Adjusting biaxial strain in the (0001) plane to reach a target band gap in GeC (wurtzite)

Target for this series: a band gap of 2.36 eV for GeC (wurtzite), within 0.01 eV, by adjusting the biaxial strain in the (0001) plane. Calculations are done with AM05 in ABINIT. The geometries were not relaxed in these calculations but taken from an earlier relaxation with PBEsol. It should be recorded that runs were possible at -1, 0, +1 and +2 % and at no other settings.

The initial run at 0 % returned 2.30 eV. As the value is too low and the direction is not yet known, a second point was calculated at +1 %. The result was 2.20 eV.

A straight line through the last two runs reaches the target at about -0.6 %. The nearest available setting, -1 %, gave 2.36 eV. The target is thus met within the tolerance, and the search concludes.